## Finding the pressure that gives Y (hcp) a desired elastic constant C13

Suppose we need the elastic constant C13 of Y (hcp) to be 28.4 GPa, within 0.5 GPa. Calculations with PET-OMAD-S in UPET 0.3.1 tell us which pressure achieves this. Calculations are available only at the following settings: 0, 1, 2 and 4 GPa.

We begin at 0 GPa and obtain 23.1 GPa. The opening run was placed at the edge of the range of settings. Its result fell short of the target, which leaves only the settings on one side to explore. Moving to 1 GPa gives 25.5 GPa. A straight line through the last two runs reaches the target at about 2.2 GPa. The nearest available setting is 2 GPa, which gives 28.2 GPa. This is within the tolerance, so the search ends here after three runs.

The following table gathers the runs described in this section, arranged in the order in which they were performed.

```
pressure (GPa)  C13 (GPa)
0                    23.1
1                    25.5
2                    28.2
```